At what share of Ti replaced by Zr does the mean nearest-neighbour distance of TiO2 (I4_1/amd) come to 1.938 Å, to within 0.004 Å? I looked for it with PBEsol, run in VASP 6.6.1. Any run would have to use one of 0, 25, 50, 75 and 100 %.

I started at 50 %. That gives 1.980 Å. The value is above the target. With a single run the direction is unclear, so I tried 0 %. That gives 1.930 Å. The results at 0 % and 50 % bracket the target. The next run was at 25 %, in between, and gives 1.939 Å. That result meets the target within the tolerance. No further runs are needed.

Below are all the runs I just described, in the order they were made.

```
share replaced (%)	mean nearest-neighbour distance (Å)
50	1.980
0	1.930
25	1.939
```